### Screening crystals that contain tellurium for a chosen refractive index

Of 10 crystals that contain tellurium, one was sought with a refractive index of 2.6, within 0.1. The refractive index was calculated candidate by candidate, using PBE in the unnamed code.

For each candidate the band gap had been calculated before. The table gives these values.

| candidate | structure | band gap (eV) |
|---|---|---|
| In2Te5 | I4/m | 1.0 |
| Mg6Te2SeS3 | P31m | 2.0 |
| ZnPbTeSe | R3m | 0.9 |
| CaTe | rock salt | 1.6 |
| Mg3Te2Se | P3m1 | 1.8 |
| BaZrAg2Te4 | Cmm2 | 1.3 |
| Li2Te | antifluorite | 2.5 |
| BaTe | rock salt | 1.7 |
| Mg6TeSe5 | P3m1 | 1.6 |
| Ga2Te5 | I4/m | 1.0 |

Among crystals that contain tellurium, a larger band gap had mostly gone with a lower refractive index in earlier results. The search was steered by this. Started with ZnPbTeSe, which gave 2.9. Result too high. Moved to a larger band gap with BaZrAg2Te4 (1.3 eV): 2.8. A linear estimate gave a band gap of about 2.1 eV for the target. Among the remaining crystals, Mg6Te2SeS3 (2.0 eV) came nearest. It gave 2.2. Too low, so a crystal with a smaller band gap was taken next: CaTe (band gap 1.6 eV). It gave 2.6. That matched the target of 2.6 within the tolerance, and the search among crystals stopped here.